Data for crystals that contain indium: locating a given effective hole mass

Among 15 crystals that contain indium, one with an effective hole mass of 3.74 mₑ is wanted, to within 0.05 mₑ. The effective hole mass is obtained for each candidate in turn with PBEsol, using VASP. For each candidate, the band gap is already known from previous calculations and is tabulated below.

```
candidate              band gap (eV)
Sr3TaIn3Si2O14 (P321)          2.926
Lu2InN3 (I4/mmm)               0.767
YGa2InN4 (I-4)                 1.307
Al4GaIn5P10 (Pm)               1.176
In2S3 (Cc)                     1.550
Y2Al3In3N8 (R-3m)              1.388
InSnBr3 (Pnma)                 1.695
YInPb2Se5 (Cmc2_1)             1.256
Sc3Ga3In2N8 (Pm)               1.317
ScGaInBN4 (P2/m)               1.336
Al2Ga2InSb5 (C2)               0.500
CsInCl2 (Cmcm)                 1.424
CsInSe2 (I4/mcm)               1.705
YScIn2O6 (R3)                  2.702
LiInTe2 (I-42d)                1.458
```

Previous work on crystals that contain indium shows that a larger band gap usually goes with a larger effective hole mass. Within crystals that contain indium, this serves as a guide when choosing which candidate to calculate.

The search starts with CsInCl2, which gives 0.58 mₑ. Too low, so the search moves to a larger band gap. Sr3TaIn3Si2O14, at 2.926 eV, yields 3.76 mₑ. This crystal matches the target within the tolerance and is the one sought.